For AlIn5N6 (Cm), the pressure is sought that gives a density of 6.62 g/cm³, with a tolerance of 0.02 g/cm³. All runs use SevenNet-l3i5 in SevenNet. The available settings are limited to 0, 2.5, 5, 7.5 and 10 GPa, and each run uses one of these.

Starting at 2.5 GPa, the calculation yields 6.39 g/cm³.

At this stage the result is too low, and pressure raises the density. Setting 7.5 GPa is therefore run next. It gives 6.61 g/cm³.

That lies within the tolerance, and no further runs are needed.